My target is a volume per atom of 28.59 Å³ for InAs (zinc blende), with a tolerance of 0.07 Å³. I vary the biaxial strain in the plane normal to [111] and calculate each setting with PBE in the unnamed plane-wave code. My runs are restricted to -2.5, -2.08, -1.67, -1.25, -0.83, -0.42, 0, +0.83, +1.25, +1.67, +2.08 and +2.5 %.

My first calculation was at 0 %. The result is 29.59 Å³. The value so far was too high. Since stretching a crystal usually gives it more volume, I moved to -2.5 %, on the side this points to, and obtained 28.55 Å³. This result lies within the tolerance, and I ended the search at this point. To reach exactly 28.59 Å³, the interpolated setting would be about -2.404 %.